### MoS2 (P6_3/mmc): finding the biaxial strain in the (0001) plane that gives the wanted band gap

For MoS2 (P6_3/mmc), which biaxial strain in the (0001) plane gives a band gap of 1.273 eV? A result within 0.005 eV counts. We find out with G0W0@LDA in ABINIT. We did not relax the structures with the same method. That step was done with PBE+D3(BJ). Pick from -3, -2, -1 and 0 %. Those are the only settings we can run.

Our first setting is -3 %. It gives 1.314 eV.

The first run sat at one end of the settings, and the value was too high. There is nowhere to go but the other way. So the next run uses -1 %, which gives 1.242 eV.

A straight line through the last two runs reaches the target at about -1.9 %. The nearest available setting is -2 %. It gives 1.273 eV.

Good, that is within the tolerance. No more runs are needed.